I look for a density of 4.174 g/cm³, within 0.080 g/cm³, among 9 crystals that contain selenium. The calculations are done with PBEsol in VASP, one crystal at a time.

I already know the mean atomic mass of all candidates. Here it is:

<table>
<tr><th>candidate</th><th>mean atomic mass (u)</th></tr>
<tr><td>Sn4SeS3 (P2_1)</td><td>81.25</td></tr>
<tr><td>InSe (Cm)</td><td>96.90</td></tr>
<tr><td>SnSe (Pnma)</td><td>98.84</td></tr>
<tr><td>Na3HSe (Pm-3m)</td><td>29.79</td></tr>
<tr><td>LiTlSe2 (P-4m2)</td><td>92.32</td></tr>
<tr><td>InSe (R3m)</td><td>96.90</td></tr>
<tr><td>InSbSe4 (C2)</td><td>92.08</td></tr>
<tr><td>MgSc2Se4 (spinel)</td><td>61.44</td></tr>
<tr><td>SnSeS (P3m1)</td><td>76.58</td></tr>
</table>

Earlier results tell me that, for crystals that contain selenium, the density mostly follows the mean atomic mass. This guides which candidate I try next. For SnSeS, the first candidate, I find 5.174 g/cm³. Too high, then. I move to MgSc2Se4, whose mean atomic mass is lower at 61.44 u, and get 4.176 g/cm³. That meets the target 4.174 g/cm³ within the tolerance, so the search ends with this crystal.